**Search among crystals of the NiAs type for a target maximum zone-centre phonon frequency without LO shift**

Which of 12 crystals of the NiAs type has a maximum zone-centre phonon frequency without LO shift of 278.85 cm⁻¹, within 10.00 cm⁻¹? Candidates are calculated one by one, using MACE-MPA-0 in MACE.

Values of mean nearest-neighbour distance from earlier calculations are available for all candidates and are given here.

```
candidate  mean nearest-neighbour distance (Å)
TaS                                       2.52
ZrTe                                      2.91
PdS                                       2.56
PtPb                                      2.83
TaP                                       2.51
CoB                                       1.95
PtBi                                      2.85
TiCu                                      2.49
NiPd                                      2.63
NiBi                                      2.70
FePd                                      2.69
NiP                                       2.34
```

Earlier results for crystals of the NiAs type show that those with a larger mean nearest-neighbour distance mostly have a lower maximum zone-centre phonon frequency without LO shift. This guides the choice of candidates.

FePd was calculated first and gives 225.81 cm⁻¹.

Next comes NiPd, chosen for its smaller mean nearest-neighbour distance of 2.63 Å because the last result was too low, and it yields 251.23 cm⁻¹.

From the last two results, a linear estimate puts the target at a mean nearest-neighbour distance of roughly 2.56 Å. Among those left, PdS is nearest with 2.56 Å. It yielded 199.85 cm⁻¹.

The result for PdS moved away from the target, contrary to the rule of thumb, so the mean nearest-neighbour distance is not the only factor at work. Next comes TiCu, chosen for its smaller mean nearest-neighbour distance of 2.49 Å because the last result was too low, and it yields 275.85 cm⁻¹.

The result lies within tolerance of the target of 278.85 cm⁻¹, so the search closes with this crystal.